## Finding the pressure that gives Ru2W3Mo (Amm2) the wanted lattice parameter c

At which pressure does the lattice parameter c of Ru2W3Mo (Amm2) reach 12.013 Å, within 0.010 Å? We answer this with calculations using PBEsol in VASP 6.6.1. We can only run the calculations at the following settings: 0, 4, 8 and 16 GPa. Values in between are not available.

For a start, we try 4 GPa, which gives 11.954 Å. Our result is too low, so we need to move the setting. We know that pressure usually shortens the lattice parameters. That points us to 0 GPa, which gives 12.008 Å. Good, that lies within the tolerance of the target value. The search ends here.